At what pressure does the mean nearest-neighbour distance of Cu2ZnSnS4 (I-4) reach 2.26 Å, within 0.01 Å? Calculations with HSE06 in VASP 6.6.1 were used to find out. Calculations are available only at the following settings: 0, 4, 8 and 16 GPa.

Starting from 0 GPa, the first result is 2.34 Å.

The value so far is too high. Since pressure usually brings the atoms closer together, the next setting to try is 8 GPa, which gives 2.27 Å. That meets the target within the tolerance, which ends the search after two runs.